Which of 13 crystals that contain zirconium has an effective electron mass of 0.18 mₑ, within 0.02 mₑ? We calculated the effective electron mass for one candidate at a time with rSCAN in VASP 6.6.1. The crystal structures had been relaxed beforehand with PBE.

The minimum direct gap of each candidate is already known from earlier calculations:

| candidate | structure | minimum direct gap (eV) |
|---|---|---|
| ZrTiSn2O6 | Amm2 | 1.8 |
| ZrTi3O8 | P-4m2 | 2.6 |
| SrCaZr2O6 | P4/mmm | 4.2 |
| Mg2ZrTiO6 | P4/mmm | 1.7 |
| Sr2ZrPbO6 | P4/mmm | 2.3 |
| ZrTiS4 | P-4m2 | 0.6 |
| PbZrO3 | cubic perovskite | 2.9 |
| ZrHf2SnO8 | Pmm2 | 2.9 |
| ZrHf2TiO8 | Pmm2 | 2.7 |
| Ca2ZrPbO6 | P4/mmm | 2.6 |
| ZrSiGe3SnN8 | Pm | 1.8 |
| ZrHf3O8 | P-4m2 | 4.7 |
| Mg2ZrTiO6 | Amm2 | 3.6 |

Among earlier results for crystals that contain zirconium, those with a larger minimum direct gap mostly have a larger effective electron mass, which guides the choice here. The first candidate is Mg2ZrTiO6 (P4/mmm), with an effective electron mass of 0.32 mₑ. Too high. A smaller minimum direct gap should help, so ZrTiS4 (0.6 eV) comes next, giving 0.19 mₑ. ZrTiS4 meets the target with 0.19 mₑ, after two runs.